Which strain along [0001] under uniaxial stress yields a transverse strain of 0.7 % (within 0.1 %) for GaIn5N6 (P3m1)? We answer with SevenNet-0 calculations in SevenNet. The set of possible settings consists of -2.4, -1.2, +1.2 and +2.4 % and nothing in between.

The search begins at +2.4 %, which gives -0.6 %. We know that a crystal that is stretched in one direction usually shrinks across it. With the current value too low, this points to -1.2 %, which yields 0.3 %. The linear estimate from the last two runs points to about -2.8 %. We run at -2.4 %, the closest available setting, and obtain 0.7 %. That is close enough to the target 0.7 %, and the search ends. It takes three runs in total.